Using Quantum ESPRESSO with PBEsol, 13 films that contain niobium are screened one at a time for a density of states near the Fermi level of 0.52 states/eV per atom, within 0.02 states/eV per atom. Known values of the mean nearest-neighbour distance, from earlier calculations, are as follows.

| candidate | crystal structure | film | mean nearest-neighbour distance (Å) |
|---|---|---|---|
| NbMo5(010) | Cmmm | 6.7 Å | 2.6684 |
| NbC(001) | rock salt | 8.9 Å | 2.1300 |
| NbP(11-20) | WC type | 6.6 Å | 2.4615 |
| NbW(100) | Cmmm | 8.0 Å | 2.6686 |
| NbMnP2(10-10) | P-3m1 | 11.3 Å | 2.3387 |
| Ta3Nb2C5(001) | – | 11 Å, Nb at the surface | 2.1726 |
| Nb3B2(100) | P4/mbm | 12.3 Å | 2.1673 |
| TaNbW2Mo2(010) | Amm2 | 9.0 Å | 2.7025 |
| Ti2NbN3(110) | I4/mmm | 6.4 Å | 2.0445 |
| Nb4N3(100) | I4/mmm | 10.9 Å | 2.1130 |
| NbWSi4(001) | – | 12 Å, Si at the surface | 2.5549 |
| Zr2Ti2NbN5(010) | Immm | 8.8 Å | 2.1298 |
| Nb2Mo3(110) | I4/mmm | 9.0 Å | 2.6546 |

As earlier results for films that contain niobium show, a larger mean nearest-neighbour distance usually means a higher density of states near the Fermi level. Candidates are chosen with this in mind.

Starting with Nb2Mo3(110) gives a density of states near the Fermi level of 0.78 states/eV per atom.

With the result too high, the search moves to NbMnP2(10-10), whose mean nearest-neighbour distance is 2.3387 Å, a smaller value. It yields 0.67 states/eV per atom.

That is too high, so a crystal with a smaller mean nearest-neighbour distance is next: Nb3B2(100), with a mean nearest-neighbour distance of 2.1673 Å. It gives 0.51 states/eV per atom.

Nb3B2(100) meets the target with 0.51 states/eV per atom, after three runs.